At which pressure does the mean nearest-neighbour distance of BaSrNb2O6 (P4/mmm) reach 2.1893 Å, within 0.0030 Å? This is answered with r2SCAN calculations in GPAW 26.7.0. Calculations can be carried out only at the following settings: 0, 5, 10 and 20 GPa.

The first run, at 10 GPa, gives 2.1546 Å. It is known that pressure usually brings the atoms closer together. With the current value too low, the search moves to 5 GPa, and the run returns 2.1710 Å. From a linear estimate through the last two runs, the target lies near -0.6 GPa. The run at 0 GPa, the closest available, gives 2.1893 Å. That result lies within the tolerance, so the search stops here after three runs.